This section looks for the strain along [110] under uniaxial stress at which the density of BiFeO3 (P4mm) comes to 7.898 g/cm³ (to within 0.004 g/cm³). The calculations use rev-vdW-DF2 in VASP 6.6.1. Only the settings -1.2, 0, +1.2 and +2.4 % are available for calculation.

The first run, at 0 %, gives 7.926 g/cm³.

The value so far is too high. Since stretching a crystal usually lowers its density, the next setting to try is +1.2 %, which gives 7.897 g/cm³. The value lies inside the tolerance, so the search finishes with two runs.